### The density of crystals that contain tin and a search for a chosen value

In this part I wanted to find out which of 12 crystals that contain tin has a density of 6.06 g/cm³, within 0.20 g/cm³. I calculated the density for one candidate at a time with BLYP in VASP.

Before calculating anything, I listed the known mean atomic mass of every candidate.

```
candidate         structure  mean atomic mass (u)
SnSiO4                F-43m                  35.1
Ti3SnO8                Immm                  32.5
ZnSnN2                 P3m1                  53.0
LaYRu6Sn4            P6/mmm                 109.1
SnPbO3     cubic perovskite                  74.8
LaYCo6Sn4            P6/mmm                  88.0
MgSnN2                 P3m1                  42.8
Si7Sn                 P-43m                  39.4
LaYRh6Sn4            P6/mmm                 110.0
TiSnPb2O6            P4/mmm                  67.7
Si2SnO6                C222                  30.1
NiSnN2                 P3m1                  51.4
```

Since earlier results for crystals that contain tin show that a higher mean atomic mass mostly means a higher density, I used the mean atomic mass to decide where to look next.

For LaYRu6Sn4, the first candidate, I got a density of 8.55 g/cm³. Since the result was above the target, I moved to a lower mean atomic mass and tried SnPbO3 (74.8 u), which gave 8.57 g/cm³. For SnPbO3, the value went in the wrong direction, which shows that the mean atomic mass alone does not decide the result. I kept on with the search. Because the result was too high, I looked for a lower mean atomic mass and chose MgSnN2 at 42.8 u. I got 4.75 g/cm³. From a linear estimate based on the last two results, the target should lie near a mean atomic mass of 53.8 u. The closest remaining candidate was ZnSnN2, at 53.0 u, which gave 5.97 g/cm³. This crystal matches the target of 6.06 g/cm³ within the tolerance, which ended my search.